Which of 11 crystals that contain antimony has a minimum direct gap of 0.8 eV, within 0.1 eV? The minimum direct gap is calculated for one candidate at a time with LDA in Elk. The geometries were taken from a preceding relaxation with rev-vdW-DF2. For all candidates, the mean atomic mass is known in advance, as given in the following table.

| candidate | mean atomic mass (u) |
|---|---|
| Ge2SbAsTe5 (P3m1) | 108.9 |
| BSbN2 (P-3m1) | 40.1 |
| ScGe2SbTe5 (P3m1) | 105.6 |
| Ge2BiSbTe5 (P3m1) | 123.8 |
| Ag2PbSbI (P3m1) | 134.3 |
| LiSbO2 (P4mm) | 40.2 |
| Ge2Sb2Te5 (P-3m1) | 114.1 |
| ScGe2SbSe5 (P3m1) | 78.5 |
| Ge2Sb2S5 (P-3m1) | 61.0 |
| GeBi2Sb2Te7 (P-3m1) | 135.6 |
| ScGe2SbS5 (P3m1) | 52.5 |

Among crystals that contain antimony, a higher mean atomic mass has mostly gone together with a smaller minimum direct gap in earlier results, and the choice of candidates is guided by this.

A first calculation for Ge2BiSbTe5 yields 0.4 eV. With the result below the target, we continue with ScGe2SbTe5, whose mean atomic mass is lower at 105.6 u. It gives 0.4 eV. Because this is too low, the search moves to ScGe2SbSe5, a crystal with a lower mean atomic mass of 78.5 u. Its result is 0.6 eV. A linear estimate from the last two results places the target near a mean atomic mass of 51.4 u. The closest remaining candidate is ScGe2SbS5 (52.5 u), which yields 0.8 eV. The search thus ends with this crystal, which meets the target within the tolerance.